# The Fermi velocity of crystals that contain silver compared with a target value

We look for a crystal with a Fermi velocity of 9.9 ×10⁵ m/s, allowing 0.3 ×10⁵ m/s, among 12 crystals that contain silver. One candidate at a time is calculated with PBEsol in VASP.

The following table collects the mean nearest-neighbour distance of the candidates from earlier calculations.

| candidate | mean nearest-neighbour distance (Å) |
|---|---|
| HfInAg2 (Heusler) | 2.89 |
| TiCu2Ag (F-43m) | 2.62 |
| Ag3Pt (Cmmm) | 2.76 |
| MnAgPtGe (F-43m) | 2.71 |
| In2Ag (CdI2 type) | 2.87 |
| AgIrWMo (Pmm2) | 2.75 |
| AgBi (P4/mmm) | 3.16 |
| Cu2AgAu (Pmm2) | 2.69 |
| AgPt2Ru (P3m1) | 2.69 |
| AgW3 (P2/m) | 2.67 |
| MgAgSn (half-Heusler) | 2.79 |
| AgPd (WC type) | 2.78 |

For crystals that contain silver, previous results suggest a simple guide: where the mean nearest-neighbour distance is larger, the Fermi velocity is mostly higher as well. The candidates are picked with this in mind.

The search starts with AgPd, which gives 6.8 ×10⁵ m/s. Since the result lies below the target, we turn to a crystal with a larger mean nearest-neighbour distance. This is In2Ag, at 2.87 Å, and it gives 10.8 ×10⁵ m/s. That is too high, so the next candidate has a smaller mean nearest-neighbour distance: MgAgSn, with 2.79 Å. It gives 10.0 ×10⁵ m/s. With this result the search is complete, and this is the crystal that was looked for.